Using Quantum ESPRESSO with PBE, the workflow calculates the minimum direct gap of 11 crystals of space group P-43m one by one until it finds a value of 2.568 eV, within 0.090 eV. The table below lists the volume per atom of each candidate, as known from earlier calculations.

| candidate | volume per atom (Å³) |
|---|---|
| TaCu3S4 | 21.2 |
| TaCu3Se4 | 23.4 |
| TaCu3Te4 | 27.0 |
| LiGaF4 | 13.1 |
| Y3GaN4 | 16.6 |
| Zr4Co4Sb3As | 18.4 |
| Au4SO | 21.3 |
| GaIn3P4 | 25.0 |
| Mg4HfN4 | 13.3 |
| Li4SO | 17.3 |
| Li7AgO4 | 9.6 |

Since, among crystals of space group P-43m, the minimum direct gap has mostly been smaller where the volume per atom is larger, the workflow takes this into account when choosing the next candidate. For TaCu3Se4, the first crystal calculated, the minimum direct gap is 2.032 eV. With the last result too low, Au4SO is chosen next for its smaller volume per atom of 21.3 Å³. Its calculation gives 0.887 eV. For Au4SO the value moved away from the target, which the rule of thumb did not predict. The volume per atom therefore does not decide the outcome alone, and the search continues. With the last result too low, Y3GaN4 is chosen next for its smaller volume per atom of 16.6 Å³. Its calculation gives 0.435 eV. The result for Y3GaN4 moved away from the target, against the rule of thumb, which shows that volume per atom is not all that matters. The search continues. Since the result lies below the target, a crystal with a smaller volume per atom is taken next: Li7AgO4, at 9.6 Å³, which gives 2.527 eV. This crystal is therefore the one the search was looking for, and the search ends after four runs.